Using VASP 6.6.1 with rev-vdW-DF2, we search for the shear strain between [0001] and [11-20] giving SiS2 (CdI2 type) a minimum direct gap of 1.88 eV, within 0.01 eV. Runs can only be done at 0, +2.25, +4.5 and +6.75 %.

Starting at 0 %, the calculation yields 1.94 eV. Starting from an extreme setting left just one direction open once the first value proved too high. Next in line is +4.5 %, which yields 1.88 eV. The target of 1.88 eV is thus met within the tolerance after two runs.